**Finding the thickness of a film with (111) faces that gives Mg2C (antifluorite) a chosen electron affinity**

We look for the thickness of a film with (111) faces at which Mg2C (antifluorite) has an electron affinity of 1.758 eV. A result within 0.010 eV of this counts as a match. All runs use HSE06 in VASP. It helps to know from the start that runs are possible only at 9.4, 12.5, 15.7 and 18.8 Å and at no setting in between.

Our first calculation is at 12.5 Å, and the result is 1.867 eV. We are too high so far. A single run does not show which way to go, so a second run at 18.8 Å is needed. It gives 1.755 eV. That result lies within the tolerance, and we can stop here. The search took two runs.